The aim is to find the pressure at which the lattice parameter b of FePdAs2Se2 (P2_1) equals 5.7437 Å to within 0.0050 Å. Calculations were performed with LDA in SIESTA. Calculations are available only at 0, 2.5, 5, 7.5 and 10 GPa.

A first run was made at 0 GPa. It gives 5.8489 Å. The value obtained so far is too high, and pressure usually shortens the lattice parameters. The search therefore moved to 5 GPa, where the result is 5.7836 Å. A linear estimate based on the last two runs gives about 8.1 GPa. Of the available settings, 7.5 GPa is closest. It yields 5.7544 Å. The value approached the target but did not reach it. The next run, at 10 GPa, yields 5.7274 Å. The search ends without a setting within the tolerance. The target of 5.7437 Å falls between the results at 7.5 GPa and 10 GPa, which are neighbours. Of these, 7.5 GPa comes closest with 5.7544 Å. A linear estimate puts the target at about 8.5 GPa.